## Determination of the share of Ta replaced by Nb giving a set volume per atom for SrTaO3 (cubic perovskite)

Task: find the share of Ta replaced by Nb at which SrTaO3 (cubic perovskite) has a volume per atom of 13.525 Å³ (tolerance 0.009 Å³). Method: MACE-MPA-0, in MACE 0.3.16. Runs can be made only at 0, 33.3, 66.7 and 100 %.

First run, at 0 %: 13.396 Å³. The starting setting was at one end of the range, and it fell short. Hence only settings on the opposite side are left, and 66.7 % is tried next, giving 13.525 Å³. The target is 13.525 Å³, and this result is within the tolerance. Total: two runs.